At which thickness of a film with (10-10) faces does the work function of MnCdTe2 (P-3m1) come to 4.795 eV, within 0.010 eV? This is answered with calculations in VASP, using PBE. Runs can be carried out at 3.7, 7.3, 11 and 14.7 Å and at no other settings.

A first calculation at 11 Å yields 4.827 eV. This is too high. With one run, the right direction is unknown. The second run uses 14.7 Å. Its result is 4.832 eV.

The direction was wrong. The next run goes the other way, to 7.3 Å. It gives 4.793 eV. That meets the target of 4.795 eV. No further runs are needed.